Calculations with PBE+D3(BJ) in GPAW 26.7.0 are used to determine the biaxial strain in the (0001) plane at which the in-plane stress of ZnCdHgS3 (P3m1) equals -1.414 GPa, within 0.200 GPa. Calculations are available only at the following settings: -2, -1, +1 and +2 %.

The first run, at -2 %, gives -1.973 GPa. It is known that more stretching needs more tensile stress. As the value was too low, the search moved to +1 %, and the result was 0.970 GPa. A linear estimate based on the last two runs points to about -1.4 %, and the nearest available setting, -1 %, yields -0.973 GPa. Neither -2 % nor -1 % gives a result within the tolerance of the target value, although the target of -1.414 GPa lies between their results and no setting lies between them. The best available result is -0.973 GPa, at -1 %. By linear interpolation, the target would be reached near -1.4 %.